Among 8 films with (110) faces, we look for a minimum direct gap of 3.21 eV, within 0.09 eV, and run r2SCAN in the unnamed code on one candidate at a time. Previous calculations supply the mean nearest-neighbour distance for each candidate, listed here.

\begin{tabular}{lrrr}
\hline
candidate & crystal structure & film & mean nearest-neighbour distance (Å) \\
\hline
CdSn4Se5(110) & I4/m & 13.2 Å & 2.73 \\
NbBiO4(110) & Cmc2\_1 & 7.6 Å & 1.97 \\
In2SbP(110) & – & 8 Å, Sb at the surface & 2.59 \\
MgO(110) & rock salt & 10.4 Å & 2.04 \\
ScPdSb(110) & half-Heusler & 4.4 Å & 2.58 \\
Bi2SeO6(110) & Ccce & 10.7 Å & 1.89 \\
Ba4P2O(110) & Cmce & 13.0 Å & 2.82 \\
CdGeAs2(110) & I-42d & 16.8 Å & 2.48 \\
\hline
\end{tabular}

Earlier work on films with (110) faces shows the minimum direct gap mostly falling as the mean nearest-neighbour distance rises, so candidates with a larger mean nearest-neighbour distance are expected to have a smaller minimum direct gap.

We begin with In2SbP(110), which gives 1.05 eV.

Since the value lies below the target, we choose a smaller mean nearest-neighbour distance and calculate Bi2SeO6(110) (1.89 Å), which gives 3.21 eV.

The search therefore ends with this crystal after two runs.